For VAg3O4 (C2/c), the biaxial strain in the (001) plane is varied until the density comes to 6.595 g/cm³ within 0.007 g/cm³, with each run calculated by PBEsol in the unnamed plane-wave code. Runs are possible only at the following settings: -2.25, -1.5, -0.75 and 0 %.

At 0 %, the first result is 6.496 g/cm³. The value so far is too low. Because stretching a crystal usually lowers its density, the next run uses -1.5 %, which gives 6.590 g/cm³. The search is complete after two runs, since the value meets the tolerance.